The aim is to determine the strain along [100] under uniaxial stress at which the density of PbBr2 (Pnma) reaches 5.614 g/cm³ to within 0.007 g/cm³. The question is addressed through calculations with rev-vdW-DF2 in Quantum ESPRESSO. Runs were possible at -2, -1, 0, +1 and +2 % only, and the discussion below is confined to these settings.

The search begins at +2 %, where the result is 5.519 g/cm³. At +1 %, the calculation gives 5.548 g/cm³. This setting was selected because the preceding value was too low and because stretching a crystal usually lowers its density. The straight line defined by the last two results crosses the target at roughly -1.3 %. The run at -1 %, the nearest setting, gives 5.612 g/cm³. The deviation from the target is within the tolerance. The search is accordingly complete after three runs.